Among 10 crystals that contain chlorine, we search for one with an effective electron mass of 0.38 mₑ, within 0.03 mₑ, calculating each candidate in turn with PBE in CP2K. From earlier calculations, the band gap of each candidate is known. The values are as follows.

```
candidate	band gap (eV)
Rb2LiBiCl6 (P4/mmm)	1.55
CsAu3AsCl (P3m1)	0.56
Cs2SnICl5 (I4mm)	1.59
Rb4PbCl6 (R-3c)	4.31
CsPbICl2 (Pmmm)	2.64
Hf4As2BrClO4 (P1)	1.18
In2ICl (P4/mmm)	1.03
Ba2ClOF (Cmme)	3.17
CsRbLi4Cl6 (C2/m)	5.18
Tl2ICl (P4/mmm)	1.92
```

In earlier results for crystals that contain chlorine, candidates whose band gap is larger mostly have an effective electron mass that is larger. This guides which one the search tries. First up is CsAu3AsCl, yielding 0.19 mₑ. Since the value lies below the target, we choose Hf4As2BrClO4 for its larger band gap, 1.18 eV. Its result is 0.99 mₑ. A straight line through the last two results puts the target at a band gap of about 0.71 eV. Of the remaining candidates, In2ICl comes nearest with 1.03 eV, and it gives 0.37 mₑ. That matches the target of 0.38 mₑ, and the search ends after three runs.